For Cd5SeS4 (Imm2), the strain along [001] under uniaxial stress is sought at which the density equals 4.988 g/cm³ within a tolerance of 0.006 g/cm³. The calculations are done with Stillinger-Weber in LAMMPS 22 Jul 2025. Only the settings -2.4, -1.2, 0, +1.2 and +2.4 % are available for the runs.

The search begins at 0 %, where the result is 5.032 g/cm³. The result so far is too high, and since stretching a crystal usually lowers its density, the setting +1.2 % is the appropriate next step. It gives 5.005 g/cm³. Taking the last two runs and assuming a straight line, the target is expected near +2.0 %. The nearest possible setting is +2.4 %, and it gives 4.976 g/cm³. Neither +1.2 % nor +2.4 % gives a result within the tolerance, although the target of 4.988 g/cm³ lies between them and they are neighbours among the available settings. The nearer one is +2.4 %, with 4.976 g/cm³. By linear interpolation, the target would be reached at about +1.9 %.